**Which of the crystals of space group I-4 reaches the wanted maximum zone-centre phonon frequency without LO shift**

The search covers 13 crystals of space group I-4 and looks for a maximum zone-centre phonon frequency without LO shift of 699 cm⁻¹, allowing 20 cm⁻¹. Candidates are calculated singly with PBEsol, using the unnamed code.

Already known for every candidate, the mean atomic mass is given in the following table.

| candidate | mean atomic mass (u) |
|---|---|
| Zr2TiGeO8 | 35.91 |
| NaGa2AgTe4 | 97.59 |
| Cd2SiSnP4 | 61.94 |
| BeSeO4 | 25.33 |
| Be2SiSnP4 | 36.09 |
| Na2AlGaS4 | 33.87 |
| Ga5AsP4 | 54.74 |
| MgCdSi2P4 | 39.60 |
| Hf2NbAlO8 | 50.41 |
| Al5AsP4 | 33.37 |
| Al2GaInN4 | 36.82 |
| GaInCu2S4 | 54.98 |
| In5AsP4 | 77.29 |

For crystals of space group I-4, a higher mean atomic mass has mostly been found together with a lower maximum zone-centre phonon frequency without LO shift in earlier results. The search uses this to decide which candidate to calculate next. The search starts with Zr2TiGeO8, and the calculation gives 765 cm⁻¹. With the last result too high, Al2GaInN4 is chosen next for its higher mean atomic mass of 36.82 u. Its calculation gives 704 cm⁻¹. Since the result lies within the tolerance around the target of 699 cm⁻¹, this crystal is the one sought, and the search is complete.